This section searches 9 films that contain potassium for an electron affinity of 0.97 eV within 0.08 eV, calculating one candidate after another with HSE06 in VASP 6.6.1. The geometries were taken from a prior relaxation with PBEsol. The band gap of each candidate is known from earlier calculations and is listed below.

```
candidate         crystal structure                    film  band gap (eV)
KHgSb(11-20)               P6_3/mmc                   9.6 Å          1.415
KH(110)                   rock salt                   7.9 Å          3.235
KCl(001)                  rock salt                  15.6 Å          6.247
KTi2AlO6(110)                  Amm2                   6.4 Å          1.532
KNa2Cl3(010)                   Immm                  14.8 Å          6.242
KMgBi(100)                        –   7 Å, K at the surface          0.833
KCaCO3F(11-20)                P-6m2                  12.7 Å          5.624
K2Na3Zn5Sb5(100)                  –  11 Å, K at the surface          0.550
KMg3In2Bi3(100)                   –  7 Å, In at the surface          0.498
```

The choice is guided by earlier results for films that contain potassium, in which a larger band gap was mostly accompanied by a smaller electron affinity. The first candidate is KCaCO3F(11-20), with an electron affinity of 1.46 eV. Since the value lies above the target, KCl(001) is chosen for its larger band gap of 6.247 eV. It yields 0.97 eV. The tolerance is met, and this crystal is the one looked for. The search took two runs.